We search 10 crystals of space group I-4m2 for a maximum zone-centre phonon frequency without LO shift of 1033.9 cm⁻¹, allowing 30.0 cm⁻¹. The candidates are calculated one after another with r2SCAN, using the unnamed code. From earlier calculations we know the bulk modulus of each candidate. These values are collected below.

<table>
<tr><th>candidate</th><th>bulk modulus (GPa)</th></tr>
<tr><td>CuAg2Sn</td><td>96</td></tr>
<tr><td>ZrPtRuSi2</td><td>207</td></tr>
<tr><td>TiPtRuSi2</td><td>199</td></tr>
<tr><td>Cd2HgSe2S</td><td>54</td></tr>
<tr><td>HfPtRuSi2</td><td>214</td></tr>
<tr><td>PdSiGe</td><td>109</td></tr>
<tr><td>TiSi2C3</td><td>203</td></tr>
<tr><td>LuNbSiGeO8</td><td>215</td></tr>
<tr><td>SrTiNiAs2</td><td>71</td></tr>
<tr><td>HfSi2SnO8</td><td>227</td></tr>
</table>

Among crystals of space group I-4m2, a higher bulk modulus mostly goes with a higher maximum zone-centre phonon frequency without LO shift, according to earlier results. We use this to choose the next candidate.

For the first candidate, ZrPtRuSi2, the calculation gives 545.3 cm⁻¹. The value falls short of the target, which points to a crystal with a higher bulk modulus. HfSi2SnO8 has 227 GPa, and its calculation gives 1018.4 cm⁻¹. Its value matches the target of 1033.9 cm⁻¹ within the tolerance, and the search stops after two runs.